To find which of 8 crystals that contain tungsten reaches a density of 8.145 g/cm³, to within 0.100 g/cm³, the candidates go through MACE-MPA-0+D3(BJ) calculations in MACE 0.3.16 one at a time.

For each candidate, the table below gives its mean atomic mass, which is known beforehand.

| candidate | structure | mean atomic mass (u) |
|---|---|---|
| WTeSe | R3m | 130.14 |
| WMoS4 | Pmmn | 68.01 |
| W4Te3Se5 | Cm | 126.08 |
| WMoS4 | Cm | 68.01 |
| W3MoSe2S6 | P3m1 | 83.15 |
| SrMnWO6 | P312 | 46.93 |
| W2MoSe3S3 | Cm | 88.52 |
| WSi2 | P6_222 | 80.00 |

A pattern from earlier results for crystals that contain tungsten helps here: those whose mean atomic mass is higher mostly have a density that is higher.

1. The first candidate is WTeSe, with a density of 9.833 g/cm³.
2. Since the result is too high, the search turns to W2MoSe3S3, whose mean atomic mass is lower at 88.52 u. Its result is 7.730 g/cm³.
3. The result lies below the target. We move to a crystal with a higher mean atomic mass, W4Te3Se5 (126.08 u), and get 9.390 g/cm³.

W2MoSe3S3 gave the closest result, 7.730 g/cm³, but it does not settle the question. The runs so far and the rule guiding the search suggest that the crystal in question would have a mean atomic mass from 88.52 u to 126.08 u. No untried candidate falls within those bounds, so the search ends here without a hit.